We look for the biaxial strain in the (001) plane at which the density of TaNbN2 (Pm) reaches 11.78 g/cm³ within 0.03 g/cm³, and answer this with PBE calculations in VASP. Calculations are possible at -2, -1, 0, +1 and +2 % and at no intermediate or further settings.

The first run, at 0 %, gives 11.45 g/cm³. So far the result is too low, and stretching a crystal usually lowers its density. The search therefore continues with −2 % and obtains 11.79 g/cm³. With this value inside the tolerance, no further run is needed. By interpolation, we estimate that exactly 11.78 g/cm³ lies at about −1.94 %.